The task here is to find the biaxial strain in the (0001) plane that brings the density of ZrWMo2N4 (P-3m1) to 9.87 g/cm³, with a tolerance of 0.04 g/cm³. The answer comes from calculations with PBE using Quantum ESPRESSO. Calculations are available only at the following settings: -2.4, -1.2, 0, +1.2 and +2.4 %.

A first run at 0 % yields 10.23 g/cm³. The value so far is too high. Since stretching a crystal usually lowers its density, the next setting should lie on the side this indicates, so we try +1.2 %. It gives 10.05 g/cm³.

From a straight line through the two most recent results, the target lies at about +2.4 %. So the next run is at +2.4 %, the nearest available setting. It gives 9.88 g/cm³. This lies close enough to the target, and we stop here.

To summarize, the table that follows gives each run in turn, in the order in which they were made.

```
strain (%)  density (g/cm³)
0                     10.23
1.2                   10.05
2.4                    9.88
```